Search among crystals that contain zinc for a given volume per atom

One candidate at a time, LDA calculations in VASP give the volume per atom of 14 crystals that contain zinc, until one reaches 13.36 Å³ within 0.50 Å³.

For all candidates, the mean atomic mass is known beforehand:

| candidate | structure | mean atomic mass (u) |
|---|---|---|
| MgZnCd4SeS5 | Pm | 65 |
| ZnCu2SiSe4 | I-42m | 67 |
| MgZn4S5 | R3m | 45 |
| LaDyZnCd | F-43m | 120 |
| MgZnCd4Se3S3 | Pm | 73 |
| Zn2Si2SbAs3 | C2 | 67 |
| ZnPtSn2 | P-3m1 | 124 |
| ZnHgSe2 | P-4m2 | 106 |
| MgZn2O3 | P3m1 | 34 |
| Zn6Te3Se2S | P31m | 80 |
| ZnHgF4 | Cmmm | 57 |
| ZnNiPt2 | C2/m | 129 |
| Ca5ZnO6 | P-3m1 | 30 |
| ZnTe | wurtzite | 96 |

In crystals that contain zinc, earlier results link a higher mean atomic mass mostly to a larger volume per atom. This trend guides which candidate comes next.

ZnCu2SiSe4 comes first and gives 20.24 Å³. The value is above the target. A candidate with a lower mean atomic mass, Ca5ZnO6 at 30 u, gives 12.42 Å³. A straight line through the last two points meets the target at a mean atomic mass of about 34 u, so MgZn2O3 (34 u) is next. It gives 11.45 Å³. The result for MgZn2O3 moved away from the target, against the rule of thumb, so the mean atomic mass does not decide alone. The search continues. To raise the result, ZnHgF4 is chosen for its higher mean atomic mass of 57 u. It gives 13.49 Å³. This crystal satisfies the target within tolerance and is the one sought.